# Search over share of K replaced by Na for a target lattice parameter a in K2TeO3 (P-3)

At which share of K replaced by Na does the lattice parameter a of K2TeO3 (P-3) come to 6.408 Å, within 0.030 Å? MACE-MPA-0 calculations in MACE 0.3.16 were used to find out. The calculations could be set up at 0, 25, 50, 75 and 100 % and at no other settings.

At 75 %, the initial run yielded 5.998 Å.

This was too low. With only one run, the direction was not yet known, so a second run was made at 50 %. It gave 6.131 Å.

Moving further in the same direction, a run at 0 % yielded 6.415 Å.

The result met the target of 6.408 Å within the tolerance, so no further runs were made.

Interpolation between the runs placed the exact value of 6.408 Å at about 1.2 %.